We want a crystal with a density of 6.7 g/cm³, within 0.2 g/cm³, from a list of 11 crystals of space group P4mm that contain sulfur. Method: PBE, program: GPAW, one candidate per run.

The mean atomic mass of each candidate is already known:

```json
[
  {"candidate": "Hf2Si2SeS", "mean atomic mass (u)": 87},
  {"candidate": "WMoS6", "mean atomic mass (u)": 59},
  {"candidate": "Be3Pb3Se4S2", "mean atomic mass (u)": 86},
  {"candidate": "Zn3Pb3Se4S2", "mean atomic mass (u)": 100},
  {"candidate": "CaVS3", "mean atomic mass (u)": 37},
  {"candidate": "LaCeTa2S2", "mean atomic mass (u)": 118},
  {"candidate": "CaTiS3", "mean atomic mass (u)": 37},
  {"candidate": "ZrPbS3", "mean atomic mass (u)": 79},
  {"candidate": "CaSnS3", "mean atomic mass (u)": 51},
  {"candidate": "Ta3NbS10", "mean atomic mass (u)": 68},
  {"candidate": "Hg3Pb3Se4S2", "mean atomic mass (u)": 134}
]
```

In earlier results for crystals of space group P4mm that contain sulfur, those with a higher mean atomic mass mostly showed a higher density. So we lean on the mean atomic mass when choosing. Starting with Hg3Pb3Se4S2: 8.4 g/cm³. Too high, so we chose LaCeTa2S2, with a lower mean atomic mass of 118 u. It gives 8.1 g/cm³. Since the value exceeds the target, the next candidate is Zn3Pb3Se4S2, whose mean atomic mass is lower at 100 u. Its result is 6.7 g/cm³. This is the crystal we were looking for, found after three runs.